### Identifying a crystal with a specified volume per atom among crystals that contain ytterbium

Which of 16 crystals that contain ytterbium has a volume per atom of 9.50 Å³, to within 0.80 Å³? To answer this, candidates are calculated one after another with PBE, using VASP. The table below gives the known mean atomic mass for every candidate.

<table>
<tr><th>candidate</th><th>mean atomic mass (u)</th></tr>
<tr><td>Yb3BP3 (Pm-3m)</td><td>89</td></tr>
<tr><td>YbNi2 (cubic Laves)</td><td>97</td></tr>
<tr><td>YbSe4 (Pm-3m)</td><td>98</td></tr>
<tr><td>YbB6 (Pm-3m)</td><td>34</td></tr>
<tr><td>YbBi (I4_1/amd)</td><td>191</td></tr>
<tr><td>YbC2 (I4/mmm)</td><td>66</td></tr>
<tr><td>NaYbF3 (cubic perovskite)</td><td>51</td></tr>
<tr><td>YbAs (rock salt)</td><td>124</td></tr>
<tr><td>YbB2 (P6/mmm)</td><td>65</td></tr>
<tr><td>YbB (CsCl type)</td><td>92</td></tr>
<tr><td>YbBe5 (F-43m)</td><td>36</td></tr>
<tr><td>Yb3Be2 (Pm-3m)</td><td>107</td></tr>
<tr><td>YbTi3 (Fm-3m)</td><td>79</td></tr>
<tr><td>YbAl3 (Cu3Au type)</td><td>63</td></tr>
<tr><td>YbAuS3 (cubic perovskite)</td><td>93</td></tr>
<tr><td>YbH3 (Fm-3m)</td><td>44</td></tr>
</table>

Within crystals that contain ytterbium, earlier results suggest that the volume per atom is mostly larger where the mean atomic mass is higher. The candidates are chosen with this in mind.

The first candidate is YbSe4, whose volume per atom comes out as 30.64 Å³.

The last result is too high, so a crystal with a lower mean atomic mass was taken next: YbB6, with a mean atomic mass of 34 u. It gave 10.00 Å³.

The result matches the target of 9.50 Å³, so this is the crystal that was looked for.